At which biaxial strain in the (001) plane does the in-plane stress of Ni4B3 (C2/c) come to -11.021 GPa, give or take 1.000 GPa? We answer this with LDA runs in VASP 6.6.1. The available settings are limited to -2, -1, +1 and +2 %, and the answer must be sought among these.

First run at +1 %: 4.765 GPa. -2 % is the next setting to try, since the current value is too high and more stretching needs more tensile stress. It comes out at -10.982 GPa. Close enough to -11.021 GPa, so we're done.